The task is to find the strain along [001] under uniaxial stress that brings the mean nearest-neighbour distance of BaSrZr2O6 (Pmm2) to 2.248 Å within 0.002 Å. I use MACE-MPA-0 in MACE for each run. For the calculations, I am limited to -3, -1.5, 0, +1.5 and +3 %.

At 0 % I obtain 2.243 Å. The value is below the target. To learn which direction raises it, I run a second point at +3 % and get 2.219 Å.

That moved away from the target. I turn back and run at -3 %, which gives 2.261 Å. From the last two points, a straight line gives roughly -1.1 %. The closest setting I can use is -1.5 %, and it gives 2.247 Å. I am now within the tolerance of the target and stop after four runs.

For reference, here are all the runs described above, in the order they were carried out.

| strain (%) | mean nearest-neighbour distance (Å) |
|---|---|
| 0 | 2.243 |
| 3 | 2.219 |
| -3 | 2.261 |
| -1.5 | 2.247 |